# Finding the biaxial strain in the (0001) plane that gives AlInP2 (R3m) a chosen in-plane stress

The task here is to find the biaxial strain in the (0001) plane that brings the in-plane stress of AlInP2 (R3m) to -3.17 GPa, with a tolerance of 0.30 GPa. The answer comes from calculations with PET-OMat-S using UPET 0.3.1. Calculations are available only at the following settings: -2, -1, +1 and +2 %.

A first run at +1 % yields 1.46 GPa. The value so far is too high. Since more stretching needs more tensile stress, the next setting should lie on the side this indicates, so we try -1 %. It gives -1.52 GPa. A linear estimate from the last two runs puts the target at about -2.1 %. The nearest setting we can use is -2 %, and it gives -3.13 GPa. The search therefore ends after three runs, since the result is within the tolerance.